To find out at which biaxial strain in the (0001) plane the density of Si2GeSn (P-6m2) equals 4.40 g/cm³ to within 0.01 g/cm³, a series of LDA calculations was run in the unnamed plane-wave code. Only the settings -1.2, 0, +1.2 and +2.4 % were available for the runs.

I started with a run at +2.4 %, which gives 4.23 g/cm³.

It is known that stretching a crystal usually lowers its density. As the current value was too low, this pointed towards +1.2 %, and that run returned 4.31 g/cm³.

According to a straight line through the last two points, the target lies at about -0.2 %. The nearest setting that can be used is 0 %, which gives 4.40 g/cm³.

This value is sufficiently close to the target, and so no further runs were needed.